Using r2SCAN+rVV10 in the unnamed plane-wave code, we will calculate the mean nearest-neighbour distance of 9 crystals of space group R-3m that contain sulfur one by one until we find one at 2.4421 Å, allowing a deviation of 0.0200 Å. We already know the mean atomic mass of all candidates. It is listed below.

| candidate | mean atomic mass (u) |
|---|---|
| TiS2 | 37.33 |
| Sn2SeS | 87.11 |
| Bi2Te2S | 141.04 |
| Ge2SeS | 64.07 |
| GaS | 50.89 |
| Pb2SeS | 131.36 |
| SnS2 | 60.94 |
| PbAs2Te2S2 | 96.62 |
| CrAl3Cd2S8 | 43.87 |

Since earlier results for crystals of space group R-3m that contain sulfur show that a higher mean atomic mass mostly comes with a larger mean nearest-neighbour distance, the mean atomic mass gives us a hint about where to look.

First on the list is SnS2, which gives a mean nearest-neighbour distance of 2.5691 Å. That is too high, so next is a crystal with a lower mean atomic mass: CrAl3Cd2S8, at 43.87 u. It gives 2.4317 Å. This is the crystal we were looking for, so the search is finished.